Goal: the strain along [110] under uniaxial stress at which In5As4P (I-4m2) has a volume per atom of 28.20 Å³, within 0.02 Å³. Calculations with r2SCAN in VASP 6.6.1. The settings are limited to -1.5, 0, +1.5 and +3 %.

Beginning at 0 %: 27.93 Å³.
Stretching a crystal usually gives it more volume. With the value too low, this points to +3 %, which gives 28.19 Å³.
This lies within tolerance. No further runs are needed.